The task is to identify which of 8 crystals of three elements reaches a degree of spin polarisation near the Fermi level of 51.2 % within 1.0 %. Calculations with N12 in VASP treat one candidate at a time. The structures were taken from an earlier relaxation with PBEsol.

The candidates and their known mean atomic mass are listed in the table below.

```
candidate	structure	mean atomic mass (u)
Mn2PdPt	Pmmm	102.84
MnGaNi2	I4/mmm	60.51
Fe2PdPt	Pmmm	103.30
Co2PdPt	Pmmm	104.84
Ni3Ag4Rh	R3m	88.81
Ni3Ag4Mo	R3m	87.94
Ni3Ag4Ir	R3m	99.97
CoNi3Ag4	R3m	83.31
```

For crystals of three elements, earlier results indicate that the mean atomic mass and the degree of spin polarisation near the Fermi level mostly rise together: a higher mean atomic mass tends to accompany a higher degree of spin polarisation near the Fermi level. The choice of candidates follows this.

The calculation for Ni3Ag4Mo, taken first, yields 27.9 %.

Too low a value calls for a higher mean atomic mass, so Fe2PdPt (103.30 u) follows. It gives 50.6 %.

Fe2PdPt meets the target with 50.6 %, after two runs.